## Screening crystals that contain boron by volume per atom

The task is to find which of 13 crystals that contain boron has a volume per atom of 14.6 Å³, within 1.0 Å³. The volume per atom is calculated for one candidate at a time, with PBE in VASP.

The mean atomic mass of every candidate is already known. It is listed below.

```
candidate,structure,mean atomic mass (u)
LiBC3,cubic perovskite,10.8
Li3B,P6_3/mmc,7.9
Ta2B2O,P-3m1,79.9
BBi,CsCl type,109.9
PdB3,P-6m2,34.7
ZrB,R-3m,51.0
Sc2BF2,P1,27.7
Pr2B,F-43m,97.5
PbB,wurtzite,109.0
Ba3AlB,Pm-3m,90.0
Pd4B,P-43m,87.3
CaB3,P6/mmm,18.1
BBi,NiAs type,109.9
```

Earlier results for crystals that contain boron show a trend. Those with a higher mean atomic mass mostly have a larger volume per atom. This guides the choice. The rule applies only to crystals that contain boron.

The search starts with PbB. The result is 20.9 Å³.

The result is above the target. So a crystal with a lower mean atomic mass comes next: Pd4B, at 87.3 u. It yields 14.8 Å³.

The match is found. The search ends here, after two runs.